The aim is a maximum gap near the Fermi level of 1.9 eV, within 0.1 eV, among 11 tin-doped crystals. Each candidate gets its own PBEsol calculation in the unnamed plane-wave code. From earlier runs, the distance to the site's neighbours of each candidate is as follows.

```
candidate  crystal structure                             defect  mean distance to neighbours (Å)
Ba2LaTaO6                R-3         Sn-doped, cell of 40 atoms                            2.066
RuP3                     P-1         Sn-doped, cell of 48 atoms                            2.445
CsMnSb                P4/nmm         Sn-doped, cell of 24 atoms                            2.720
GeSb2Te4                   –  Sn-doped, sheet, cell of 28 atoms                            3.076
PbSb2O6                P-31m         Sn-doped, cell of 54 atoms                            2.074
YSc4InN6                  Cm         Sn-doped, cell of 24 atoms                            2.265
MgTe                wurtzite         Sn-doped, cell of 48 atoms                            3.047
Sc2GaInO6                 R3         Sn-doped, cell of 40 atoms                            2.105
Mg2GeO4               spinel         Sn-doped, cell of 56 atoms                            1.962
InS                        –  Sn-doped, sheet, cell of 36 atoms                            2.661
Ta3N5                   Cmcm         Sn-doped, cell of 48 atoms                            2.161
```

Previous data on tin-doped crystals link a larger distance to the site's neighbours to a smaller maximum gap near the Fermi level in most cases, and that steers which candidate comes next. The search starts with Sn-doped RuP3, whose maximum gap near the Fermi level comes out at 0.8 eV. Below target, so the next pick is Sn-doped Ba2LaTaO6, whose distance to the site's neighbours, 2.066 Å, is smaller. Result: 3.6 eV. The two most recent results, joined by a straight line, point to a distance to the site's neighbours of roughly 2.296 Å. Sn-doped YSc4InN6, with 2.265 Å, is the nearest remaining candidate, and its calculation gave 0.8 eV. A linear estimate from the last two results places the target near a distance to the site's neighbours of 2.187 Å. The closest remaining candidate is Sn-doped Ta3N5 (2.161 Å), which gives 1.3 eV. The linear estimate from the last two results is a distance to the site's neighbours of about 2.036 Å. Of the crystals left, Sn-doped PbSb2O6, at 2.074 Å, is nearest, and it gives 1.9 eV. That matches the target within tolerance, and the search ends with this crystal.